**Finding a target electron affinity among films that contain hydrogen**

I tried to identify which of 10 films that contain hydrogen has an electron affinity matching 1.38 eV within 0.08 eV. For this I ran LAK calculations in VASP 6.6.1, one candidate at a time. The atomic positions and cell shapes come from a relaxation that I had done before with PBEsol.

The following table shows the band gap of the candidates, as known from earlier calculations.

| candidate | crystal structure | film | band gap (eV) |
|---|---|---|---|
| BaSrH2Cl2(100) | – | 9 Å, Sr at the surface | 4.6 |
| BaCaH2Cl2(100) | – | 9 Å, Ca at the surface | 4.5 |
| KH(110) | rock salt | 15.9 Å | 3.1 |
| BaPbH2Cl2(100) | – | 9 Å, Pb at the surface | 2.6 |
| LiH(110) | rock salt | 5.6 Å | 3.8 |
| Ge4H(0001) | – | 13 Å, H-capped, H at the surface | 0.8 |
| BaHCl(100) | – | 9 Å, Ba at the surface | 4.2 |
| Ca2HN(11-20) | P-3m1 | 10.4 Å | 0.9 |
| CsHClF(010) | Ima2 | 6.9 Å | 5.8 |
| YHSe(11-20) | P-6m2 | 5.7 Å | 1.6 |

I chose the next candidate based on earlier results for films that contain hydrogen, where a larger band gap usually comes with a smaller electron affinity.

For Ca2HN(11-20), the first candidate, I got an electron affinity of 1.89 eV.

Because the result was too high, I looked for a larger band gap and chose YHSe(11-20) at 1.6 eV. I got 3.05 eV.

The result for YHSe(11-20) moved away from the target, against the rule of thumb, so the band gap is clearly not all that matters. I continued the search anyway. To bring the result down, I went to BaCaH2Cl2(100), which has a larger band gap (4.5 eV). Its result was 1.83 eV.

The straight line through the two most recent results meets the target at a band gap of about 5.6 eV. The nearest candidate still left was CsHClF(010) (5.8 eV), which gave 1.41 eV.

This crystal matches the target of 1.38 eV within the tolerance, which ended my search.